Among 10 crystals of three elements, one with a formation energy of −1.9661 eV/atom, within 0.0900 eV/atom, is sought. Each candidate gets its own r2SCAN calculation in the unnamed code.

Earlier calculations give the mean nearest-neighbour distance of every candidate:

| candidate | mean nearest-neighbour distance (Å) |
|---|---|
| HfSO5 (Pnma) | 1.59 |
| Ca3LaSn2 (P-3m1) | 3.28 |
| LuGaO3 (P6_3cm) | 1.98 |
| Zr4CN3 (I4/mmm) | 2.29 |
| NaHgP (P4/nmm) | 2.80 |
| TaWSi4 (P4/mmm) | 2.63 |
| NaSrHg2 (Heusler) | 3.33 |
| TaNb5N6 (P-6m2) | 2.21 |
| In2CdAg5 (I4/mmm) | 2.96 |
| Zr4S5O3 (Pm) | 2.29 |

The choice follows earlier results for crystals of three elements: those with a larger mean nearest-neighbour distance mostly have a higher formation energy as well.

1. A first calculation for TaWSi4 gives −0.3467 eV/atom.
2. The value lies above the target. A smaller mean nearest-neighbour distance is called for, and LuGaO3, at 1.98 Å, gives −2.9966 eV/atom.
3. A straight line through the last two results puts the target at a mean nearest-neighbour distance of about 2.23 Å. Of those left, TaNb5N6 comes nearest (2.21 Å) and gives −1.3031 eV/atom.

Nothing found after three runs. Going by the results and the search rule, the mean nearest-neighbour distance sought lies between 1.98 Å and 2.21 Å. No remaining candidate sits in that interval. The nearest result was that of TaNb5N6, −1.3031 eV/atom.